Locating the target effective electron mass in a screen of crystals of four elements

The task is to find, among 10 crystals of four elements, one with an effective electron mass of 0.487 mₑ within 0.020 mₑ. The effective electron mass is calculated with PBEsol+D3 in SIESTA, candidate by candidate. The structures used here had been relaxed with r2SCAN. The table lists the minimum direct gap of each candidate as obtained in earlier calculations.

| candidate | minimum direct gap (eV) |
|---|---|
| InSiCN (P3m1) | 1.63 |
| Zn2Ge2N3Cl3 (R3) | 1.14 |
| Mg2Ge2N3Cl3 (R3) | 1.68 |
| SiGe2SnO8 (C2/m) | 1.71 |
| RbSn2As3O12 (R-3) | 2.53 |
| Ga8GeSnO16 (P-1) | 2.04 |
| AlGa3As3P (Cm) | 1.04 |
| Hg2Ge2N3Cl3 (R3) | 0.38 |
| AlGaAg2Te4 (I-4) | 0.75 |
| RbSn2N3O12 (R-3) | 2.54 |

For crystals of four elements, earlier results link a larger minimum direct gap mostly to a larger effective electron mass. The next candidate is chosen accordingly.

We start with RbSn2N3O12. Its effective electron mass comes out as 1.089 mₑ. Since the value is too high, we pick Hg2Ge2N3Cl3, whose minimum direct gap is smaller at 0.38 eV. The result is 0.119 mₑ. The last two results, joined by a straight line, point to a minimum direct gap near 1.20 eV. Among those left, Zn2Ge2N3Cl3 at 1.14 eV is closest, and it gives 0.211 mₑ. Too low. We move to a larger minimum direct gap and take Ga8GeSnO16 (2.04 eV), which gives 0.250 mₑ. This is too low, so next is a crystal with a larger minimum direct gap: RbSn2As3O12, with 2.53 eV. It gives 0.419 mₑ. The search has ended without a match. The results so far and the search rule put the wanted minimum direct gap between 2.53 eV and 2.54 eV, but no untried candidate falls in that range. The closest result came from RbSn2As3O12, with 0.419 mₑ.